This section finds the biaxial strain in the (010) plane at which BaCaPb4 (Pnma) has a volume per atom of 33.654 Å³, within 0.090 Å³. The runs use PBEsol in the unnamed plane-wave code. Values can be obtained at 0, +1.5, +3 and +4.5 %, but not in between.

The search starts at 0 %. This gives 32.380 Å³. The next run uses +3 % and gives 33.646 Å³. This choice follows from the last result, which was too low, and from the fact that stretching a crystal usually gives it more volume. With this, the target is reached. Two runs were needed in total.